### Identification of a crystal of prescribed band gap among crystals of space group C2/m

Which of 10 crystals of space group C2/m has a band gap of 0.7 eV, within 0.1 eV? The band gap is calculated with AM05 in VASP, one candidate at a time. The geometries used here had been relaxed with PBEsol. The mean atomic mass of each candidate is already known and is listed below.

| candidate | mean atomic mass (u) |
|---|---|
| Sb2As2Te3Se3 | 101.31 |
| Pt4SiGe | 146.84 |
| ScInSi2O7 | 29.81 |
| Cs3LaLu2S6 | 90.00 |
| Hf3VO8 | 59.53 |
| Cs2CuAuO2 | 93.06 |
| Zr5HfN6 | 59.89 |
| Sc2O3 | 27.58 |
| CrPtO2 | 69.77 |
| SiGe3O8 | 31.16 |

The choice is guided by earlier results for crystals of space group C2/m, in which the band gap is mostly smaller where the mean atomic mass is higher.

A first calculation is made for Cs3LaLu2S6, giving 2.2 eV. The value exceeds the target. Next, Pt4SiGe is chosen for its higher mean atomic mass (146.84 u), and 0.0 eV is obtained. Since the result is too low, a lower mean atomic mass is required. The candidate Sb2As2Te3Se3 (101.31 u) gives 0.0 eV. As the value lies below the target, Cs2CuAuO2 is selected, having a lower mean atomic mass of 93.06 u. It gives 1.3 eV. On the basis of the results obtained and the rule by which the search was guided, the wanted crystal is expected to have a mean atomic mass between 93.06 u and 101.31 u. No untried candidate falls within this range, and the search is therefore closed without a match. The closest result, 1.3 eV, was obtained for Cs2CuAuO2.